**Finding the biaxial strain in the (0001) plane that gives MoS2 (P6_3/mmc) the wanted mean nearest-neighbour distance**

Using PBE+D3(BJ) in GPAW, we look for the biaxial strain in the (0001) plane at which MoS2 (P6_3/mmc) reaches a mean nearest-neighbour distance of 2.3845 Å, allowing 0.0020 Å either way. Only a fixed set of settings is available for runs, namely -3, -1.5, 0, +1.5 and +3 %.

The first run, at 0 %, gives 2.3993 Å. Running −1.5 % next gives 2.3895 Å. The choice of side comes from the fact that stretching a crystal usually moves its atoms apart, and the value before it was too high. We are closer but not yet there, so the next run goes further, to −3 %. It gives 2.3807 Å. So the target of 2.3845 Å is bracketed by two neighbouring settings, −3 % and −1.5 %, without either being close enough. The closest result is 2.3807 Å, for −3 %. A linear estimate between the two puts the crossing at about −2.4 %.

Below is the complete run log for this search, in the order the runs were made.

| strain (%) | mean nearest-neighbour distance (Å) |
|---|---|
| 0 | 2.3993 |
| −1.5 | 2.3895 |
| −3 | 2.3807 |